Using PBEsol in GPAW 26.7.0, the ionisation energy is calculated for one candidate after another, in order to find which of 9 films that contain antimony reaches 4.5 eV within 0.1 eV. The band gap of each candidate is known from earlier calculations and is listed below.

| candidate | crystal structure | film | band gap (eV) |
|---|---|---|---|
| GaIn3Sb2As2(010) | Cm | 6.6 Å | 0.2 |
| AlSb(11-20) | – | 11 Å, Sb at the surface | 1.1 |
| K3SbS4(001) | I-43m | 19.2 Å | 2.1 |
| AlGa2Sb2As(010) | Imm2 | 4.2 Å | 1.1 |
| ZnSb(010) | Pbca | 7.7 Å | 0.5 |
| AlInSbP(11-20) | P3m1 | 8.5 Å | 1.3 |
| GaBSb2(11-20) | P3m1 | 4.0 Å | 0.8 |
| BiSbTe2S(010) | Cm | 8.4 Å | 0.5 |
| Sn2Sb2Te5(010) | Cm | 12.4 Å | 0.4 |

Among films that contain antimony, a larger band gap has in earlier results mostly gone with a higher ionisation energy, and the search is guided accordingly. The search begins with AlGa2Sb2As(010). Its ionisation energy is calculated to be 5.0 eV. The value is too high. Taking Sn2Sb2Te5(010) next, whose band gap is 0.4 eV and thus smaller, gives 4.5 eV. The search is thus complete: this crystal meets the requirement within the tolerance.